### Progress on screening crystals that contain iron by net spin moment per atom

The task is to pick out, from 9 crystals that contain iron, one with a net spin moment per atom of 0.487 μB within 0.050 μB. The candidates are calculated singly with r2SCAN+rVV10 in the unnamed plane-wave code. Before these calculations, we relaxed all structures with PBEsol. We already have the density of states near the Fermi level for all candidates from earlier work, as follows.

```
candidate         structure  DOS within 0.2 eV of the Fermi level (states/eV per atom)
BiFeO3                  R3m                                                        0.4
BiFeO3     cubic perovskite                                                        0.4
GaFe3            Cu3Au type                                                        0.3
CaFeSO               P6_3mc                                                        0.4
MnFe4Pt5               P2/m                                                        0.6
MnFe4Ni5               P2/m                                                        0.6
FeMoSi2                P2_1                                                        0.5
KLaTaFeO6              P4mm                                                        0.1
MnFe4Pd5               P2/m                                                        0.6
```

Previous calculations on crystals that contain iron show a pattern: where the density of states near the Fermi level is higher, the net spin moment per atom is mostly larger as well. This steers our choice.

1. Starting with MnFe4Ni5, we get a net spin moment per atom of 1.789 μB.
2. That is too high, so we moved to a crystal with a lower density of states near the Fermi level: GaFe3, at 0.3 states/eV per atom. It gives 1.798 μB.
3. With GaFe3, the value went the wrong way. So the density of states near the Fermi level is only part of the picture, and we continue. To bring the value down to the target, we chose a crystal with a lower density of states near the Fermi level, namely KLaTaFeO6 at 0.1 states/eV per atom. The result is 0.474 μB.

That matches the target of 0.487 μB, so this crystal is our answer and the search is done.